To find which of 11 crystals of three elements has an effective electron mass of 0.39 mₑ within 0.05 mₑ, I calculated the candidates one by one with rSCAN in GPAW 26.7.0. I took the geometries from a prior relaxation with r2SCAN.

From earlier calculations, I have the following values of minimum direct gap for the candidates.

```json
[
  {"candidate": "SnPbO3", "structure": "P4mm", "minimum direct gap (eV)": 2.9},
  {"candidate": "YIn5N6", "structure": "P-3m1", "minimum direct gap (eV)": 0.8},
  {"candidate": "Ag3SBr", "structure": "R3", "minimum direct gap (eV)": 1.3},
  {"candidate": "PbZrO3", "structure": "P4mm", "minimum direct gap (eV)": 3.0},
  {"candidate": "YAl5N6", "structure": "P-3m1", "minimum direct gap (eV)": 1.6},
  {"candidate": "Tl2CdCl4", "structure": "I4/mmm", "minimum direct gap (eV)": 3.5},
  {"candidate": "Ga2CdSe4", "structure": "I-4", "minimum direct gap (eV)": 1.9},
  {"candidate": "Si3Ge3N8", "structure": "P-6", "minimum direct gap (eV)": 3.8},
  {"candidate": "Ca3WO6", "structure": "R-3", "minimum direct gap (eV)": 3.8},
  {"candidate": "Ge3Sn3N8", "structure": "P-6", "minimum direct gap (eV)": 1.2},
  {"candidate": "Sr3WO6", "structure": "R-3", "minimum direct gap (eV)": 3.6}
]
```

To choose among the candidates, I relied on earlier results for crystals of three elements: in these, the effective electron mass is mostly larger where the minimum direct gap is larger.

For the first candidate, PbZrO3, the calculation gives 0.33 mₑ.

The value is below the target. Moving to a larger minimum direct gap, I calculated Tl2CdCl4, whose minimum direct gap is 3.5 eV, and found 0.40 mₑ.

With this result, the crystal meets the target value 0.39 mₑ, and no further candidates were needed.